## Finding a crystal with a chosen minimum direct gap among crystals that contain lithium

Which of 9 crystals that contain lithium has a minimum direct gap of 2.28 eV, within 0.20 eV? To answer this, the minimum direct gap is calculated for one candidate at a time with r2SCAN in GPAW 26.7.0. Each structure had first been relaxed with PBE.

Known values of mean atomic mass for the candidates are as follows.

```
candidate  structure  mean atomic mass (u)
LiPbBO4          I-4                 41.28
LiBiO3          R-3c                 52.78
Li6WSiO8          Pm                 23.85
Li2TaAsO6       P4/m                 36.57
Li2HfF6        P-31m                 34.04
Li2ClF        P4/mmm                 17.08
LiCuHBr          R3m                 37.85
Li2NbAsO6         R3                 27.77
NaLiIr2O4       P2/m                 59.80
```

For crystals that contain lithium, previous results indicate that the mean atomic mass and the minimum direct gap tend to move in opposite directions, a higher mean atomic mass mostly accompanying a smaller minimum direct gap. The next candidate is chosen with this in mind.

First, LiBiO3 is calculated, giving a minimum direct gap of 0.90 eV.

That falls short, so the next candidate is LiPbBO4, with a lower mean atomic mass of 41.28 u. The calculation gives 2.01 eV.

A linear estimate from the last two results places the target at a mean atomic mass of about 38.48 u. The nearest remaining candidate is LiCuHBr, at 37.85 u, which yields 2.78 eV.

The search was closed after three runs without a match. On the results so far and the rule guiding the search, the crystal sought should have a mean atomic mass between 37.85 u and 41.28 u, yet none of the untried candidates falls within that interval. The closest value found was that of LiPbBO4, at 2.01 eV.